Using UPET and PET-OMat-S, we search for the share of As replaced by P at which AlAs (wurtzite) reaches a lattice parameter c of 6.6082 Å within 0.0100 Å. Calculations are available only at the following settings: 0, 25, 50, 75 and 100 %.

We begin at 0 % and obtain 6.6352 Å.

Here the first result is too high, and it came from an extreme setting. That leaves settings on one side only. Taking 25 % next, we obtain 6.5654 Å.

Both neighbours, 0 % and 25 %, miss the target of 6.6082 Å, although it lies between their results. The nearer is 0 %, with 6.6352 Å. By linear interpolation, the target would be met at about 10 %.